A screen of films with (110) faces that contain gold for a chosen surface energy

This search asks which of 10 films with (110) faces that contain gold reaches a surface energy of 0.97 J/m², within 0.02 J/m². The surface energy is computed for a single candidate at each step, with EAM in LAMMPS.

The table below lists the mean nearest-neighbour distance for every candidate, taken from earlier calculations.

```
candidate	crystal structure	film	mean nearest-neighbour distance (Å)
CoAu(110)	P4/mmm	9.8 Å	2.63
AgAu5(110)	C2/m	8.2 Å	2.71
NiAu(110)	P4/mmm	4.2 Å	2.56
TiAg2Au(110)	P4/mmm	4.8 Å	2.79
Ag5Au4(110)	I4/mmm	18.3 Å	2.81
Ag8Au(110)	I4/mmm	12.2 Å	2.84
CoCuAuPt(110)	Pmm2	4.4 Å	2.55
TiAu4(110)	I4/m	4.6 Å	2.68
Au(110)	fcc	13.0 Å	2.78
CuAu(110)	P4/mmm	10.3 Å	2.64
```

Earlier results give us a hint for films with (110) faces that contain gold. Those whose mean nearest-neighbour distance is larger mostly have a surface energy that is lower, so we pick candidates with that in mind.

We start with TiAg2Au(110), whose surface energy comes out as 0.90 J/m². Too low. We move to Au(110), whose mean nearest-neighbour distance is smaller at 2.78 Å, and get 0.98 J/m². This crystal is the one we were looking for, and the search stops here.